For AuPS4 (I-4), the thickness of a film with (100) faces is to be found at which the band gap comes to 1.084 eV, with a tolerance of 0.040 eV. The runs are done with vdW-DF-cx in VASP 6.6.1. The crystal structures had been relaxed with PBE before these calculations. The runs are restricted to 6.6, 9.8, 13.1 and 16.4 Å.

First, 9.8 Å is tried. This gives 0.641 eV.

The result is too low, and the direction cannot be told from a single run. At 16.4 Å, 0.243 eV is then found.

The direction was wrong, so the other side is tried at 6.6 Å. This yields 1.072 eV.

Since the tolerance is satisfied, the search stops at this point, after three runs.